## Search among crystals of three elements for a target mean nearest-neighbour distance

A mean nearest-neighbour distance of 2.04 Å, to within 0.05 Å, is the aim of a search among 14 crystals of three elements. Candidates are calculated one at a time with PET-OMat-S in UPET 0.3.1.

Each candidate is listed below with its mean atomic mass, known in advance.

\begin{tabular}{lrr}
\hline
candidate & structure & mean atomic mass (u) \\
\hline
Zn2CdO3 & Cm & 48.53 \\
Ta6AsP5 & P-62m & 109.62 \\
GaNi3N & Pm-3m & 51.96 \\
FeCo2Si & Heusler & 50.45 \\
KAgBr2 & P-3m1 & 76.69 \\
ZrSiO4 & P2\_1/c & 30.55 \\
Ta6SnPb & Pm-3 & 176.45 \\
CrMoAs4 & P2/m & 74.61 \\
LiAl2Ir & Heusler & 63.28 \\
Zr4CN3 & Pm-3m & 52.37 \\
NiCu2Ir & P3m1 & 94.50 \\
Ge2SiN4 & I-42d & 32.77 \\
SrZn2N2 & P-3m1 & 49.28 \\
HgPbTe2 & R-3m & 165.75 \\
\hline
\end{tabular}

Among crystals of three elements, a larger mean nearest-neighbour distance is mostly seen where the mean atomic mass is higher, according to earlier results. This guides the selection.

Ta6AsP5 is calculated first and yields 2.53 Å. Too high a value is obtained, so the search moves to a lower mean atomic mass. For Zr4CN3, with 52.37 u, the result is 2.31 Å. This is too high, so a crystal with a lower mean atomic mass is taken next: ZrSiO4, with 30.55 u. It gives 1.84 Å. The last two results, joined by a straight line, suggest a mean atomic mass of about 39.84 u. Among those left, Ge2SiN4 (32.77 u) is closest, and it gives 1.78 Å. Contrary to the rule of thumb, Ge2SiN4 gives a value further from the target, which shows that the mean atomic mass is not the only factor. The search goes on. As the value is too low, GaNi3N is calculated next, its mean atomic mass being higher at 51.96 u. The result is 2.04 Å. This crystal is therefore the one sought, and the search is ended.